The question is this. At which pressure does the lattice parameter a of Pd5Si3Ge2 (C2/m) reach 12.816 Å, within 0.004 Å? Calculations with PBEsol in the unnamed plane-wave code will answer it. Runs are possible at 0, 2, 4 and 6 GPa, and at no other setting.

At 0 GPa, the starting point, the value is 12.848 Å. So far the result is too high. It is known that pressure usually shortens the lattice parameters. The search therefore moves to 2 GPa. The value there is 12.817 Å. This is within the tolerance. No further run is needed.